Calculations with PBEsol in VASP are used to find, among 10 crystals that contain lithium, one whose minimum direct gap is 3.79 eV within 0.10 eV. Candidates are taken one at a time. The table below gives the volume per atom of each candidate, taken from earlier calculations.

```
candidate	structure	volume per atom (Å³)
Cs2LiAgCl4	P4mm	28.9
LiBrF6	R-3	15.1
Cs4LiV2AgO8	Cm	19.3
CaLiHfNbO6	F-43m	12.8
KNaLi2Te2	Pmma	26.9
Na2Li2TeSe	R3m	24.7
Li6PClO5	F-43m	10.7
LiHF2	I4/mcm	7.6
LiCNO	R3m	10.7
Li5PO	F-43m	14.3
```

Among crystals that contain lithium, a larger volume per atom has mostly gone with a smaller minimum direct gap in earlier results, and the choice of candidates is guided by this.

The first calculation, for LiHF2, yields 8.05 eV.

The result is above the target, which points to a crystal with a larger volume per atom. Na2Li2TeSe, whose volume per atom is 24.7 Å³, gives 2.07 eV.

Joining the last two results by a straight line gives a volume per atom of about 19.8 Å³ for the target. Cs4LiV2AgO8, with 19.3 Å³, is the closest of those remaining and gives 3.12 eV.

A linear estimate based on the last two results puts the required volume per atom at about 15.9 Å³. The nearest candidate left is LiBrF6, with 15.1 Å³, and the calculation gives 3.76 eV.

This crystal matches the target within the tolerance and is the one sought.